Target: a mean nearest-neighbour distance of 2.9205 Å for BiSbTeSe2 (R3m), within 0.0010 Å. The biaxial strain in the (0001) plane is varied in revPBE+D3 runs with GPAW. We can run at -1.5, -0.75, 0, +0.75 and +1.5 % only.

First run at 0 %: 2.9160 Å.
Because stretching a crystal usually moves its atoms apart, a value that is too low points to +0.75 % as the next setting. It gives 2.9231 Å.
No setting meets the target 2.9205 Å. The neighbouring settings 0 % and +0.75 % bracket it without either result falling within tolerance, and +0.75 % comes closest with 2.9231 Å. Linear interpolation between them puts the target near +0.48 %.